Among 13 films that contain magnesium, one is to be found whose electron affinity equals 3.6 eV within a tolerance of 0.1 eV. The candidates are calculated one after another, with WC in SIESTA 5.4.2. The crystal structures had been relaxed with PBEsol before these calculations were made. The table below lists the band gap of the candidates, taken from earlier calculations.

\begin{tabular}{lrrr}
\hline
candidate & crystal structure & film & band gap (eV) \\
\hline
MgZn2O3(100) & Cmc2\_1 & 4.9 Å & 2.5 \\
MgSiO3(100) & C2/m & 5.2 Å & 2.8 \\
Mg3Zn2O5(110) & I4/mmm & 4.2 Å & 2.0 \\
Mg3Br4F2(100) & I4/mmm & 15.4 Å & 3.6 \\
MgTaNbO6(001) & P-42\_1m & 9.2 Å & 1.8 \\
MgSiAs2(110) & I-42d & 10.5 Å & 0.9 \\
Mg3ZnO4(10-10) & – & 12 Å, Zn at the surface & 2.4 \\
MgCdTe2(11-20) & P3m1 & 6.9 Å & 2.4 \\
MgO(10-10) & – & 12 Å, Mg at the surface & 3.2 \\
MgCd4Te2Se3(11-20) & R3m & 4.4 Å & 2.4 \\
Mg2Zn3S5(11-20) & R3m & 3.9 Å & 3.5 \\
MgCdSeS(11-20) & R3m & 8.3 Å & 2.4 \\
MgGeO3(100) & C2/m & 21.3 Å & 1.9 \\
\hline
\end{tabular}

For films that contain magnesium, earlier results indicate that the electron affinity is mostly smaller where the band gap is larger. This trend is used in choosing the next candidate. A first calculation is made for MgSiAs2(110), giving 4.2 eV. Since the result exceeds the target, the next candidate should have a larger band gap. MgTaNbO6(001) is chosen (1.8 eV), and 5.7 eV is obtained. Against expectation, MgTaNbO6(001) has taken the search further from the target. Thus the band gap alone does not decide the outcome, and further candidates must be tried. A value above the target calls for a crystal with a larger band gap. The choice falls on Mg3Br4F2(100) (3.6 eV), which yields 3.6 eV. This crystal is therefore the one sought, and the search is ended.